Target: a strain normal to the plane of 1.64 % for BiS2 (C2/m), within 0.10 %. The biaxial strain in the (001) plane is varied. Runs use PBE+D3 in CP2K. Runs are available only at -2, -1, +1 and +2 %.

The first run is at +2 %. It gives -1.17 %. Current value: too low. It is known that a crystal that is stretched in a plane usually gets thinner across it. That points to +1 %, which gives -0.61 %. A straight line through the two latest runs meets the target at about -3.0 %. At -2 %, the nearest setting, the run gives 1.58 %. This is within the tolerance. The search ends.

For reference, the table repeats all runs in the order they were carried out.

| strain (%) | normal strain (%) |
|---|---|
| 2 | -1.17 |
| 1 | -0.61 |
| -2 | 1.58 |